To find the pressure that gives BaCl2 (fluorite) a minimum optical phonon frequency of 179.49 cm⁻¹ within 2.00 cm⁻¹, I ran PBEsol calculations in GPAW. Runs are possible only at 0, 2, 4 and 6 GPa.

The first setting is 0 GPa. The result is 132.25 cm⁻¹.

With the first run at the limit of the range giving a value that was too low, every remaining setting lies on one side of it. Next in line was 2 GPa, which gave 150.53 cm⁻¹.

Drawing a straight line through the last two results puts the target near 5.2 GPa. I ran the nearest setting, 6 GPa, and got 178.90 cm⁻¹.

This lies within the tolerance of the target, which ends the search.